Which of 11 crystals that contain iron reaches a net spin moment per atom of 1.950 μB, within 0.060 μB? To answer this, the net spin moment per atom is calculated with PBEsol in Quantum ESPRESSO, one candidate after another. Earlier calculations have already provided the density of states near the Fermi level for every candidate, and these values are collected below.

| candidate | structure | DOS within 0.2 eV of the Fermi level (states/eV per atom) |
|---|---|---|
| Al2FeIr | Heusler | 0.64 |
| MnFeNi3Pd3 | Pmm2 | 0.70 |
| FeB | Pnma | 0.79 |
| TiFeO3 | R-3 | 0.39 |
| Fe2PdRu | Pmmm | 1.05 |
| BaFe2SnO6 | P4/mmm | 0.38 |
| Fe2Ni5 | C2/m | 1.06 |
| Fe2Pt | P-3m1 | 1.12 |
| FePtB2 | Amm2 | 0.45 |
| FeCoB2 | Imma | 0.59 |
| MnFe4 | Fmmm | 1.00 |

Previous results for crystals that contain iron suggest a common trend: where the density of states near the Fermi level is higher, the net spin moment per atom is mostly larger as well, and the search draws on this. The search opens with Al2FeIr, for which the net spin moment per atom comes to 0.059 μB. The result is too low, so a candidate with a higher density of states near the Fermi level is needed, and Fe2Pt, at 1.12 states/eV per atom, gives 1.944 μB. It follows that this is the crystal being looked for, found after two runs.